I ask at which biaxial strain in the (001) plane the phonon-limited resistivity at 300 K of Pt (fcc) reaches 8.5 μΩ cm, within 0.1 μΩ cm, and answer this with PBEsol calculations in the unnamed plane-wave code. Calculations were feasible at -1.2, 0, +1.2 and +2.4 % and at no other setting.

My first run, at 0 %, gives 8.3 μΩ cm. The value so far falls short of the target. To find the right direction, I make a second run at -1.2 % and find 7.8 μΩ cm. The last step went in the wrong direction, so I turn to +2.4 %, on the other side. This gives 9.4 μΩ cm. The runs at 0 % and +2.4 % enclose the target. A run at +1.2 % in between yields 8.6 μΩ cm. This matches the target of 8.5 μΩ cm within the tolerance, so I stopped the search after four runs. An interpolation between the runs places exactly 8.5 μΩ cm near +0.80 %.